Screening crystals of space group Fm-3m for a given formation energy

Among 11 crystals of space group Fm-3m, a crystal with a formation energy of -0.858 eV/atom is sought, with a tolerance of 0.090 eV/atom. Each candidate is calculated in turn, using SevenNet-0 in SevenNet. For all candidates, the mean atomic mass is known in advance. It is listed in the following table.

```
candidate	mean atomic mass (u)
RbNa2BiI6	110
Ba2ZrTiO6	51
Sr2HfSnO6	57
Ti2SnPbO6	52
Na3CeF6	32
Cs2CuAsI6	117
Cs2CuAsBr6	88
BaSrTi2O6	42
TaAlPb2O6	72
Fe3Mo	66
Rb2GeF6	40
```

Earlier results for crystals of space group Fm-3m point to a relation between mean atomic mass and formation energy. A higher mean atomic mass mostly comes with a higher formation energy. The search is guided by this relation.

Beginning with Na3CeF6, the calculated formation energy is -3.032 eV/atom. A result that is too low calls for a higher mean atomic mass. The candidate Cs2CuAsBr6 has 88 u. It yields -1.071 eV/atom. Since the result is too low, RbNa2BiI6 is chosen next for its higher mean atomic mass of 110 u. It yields -0.886 eV/atom. The target was -0.858 eV/atom, and this result lies within the tolerance. This crystal is therefore the one that was sought.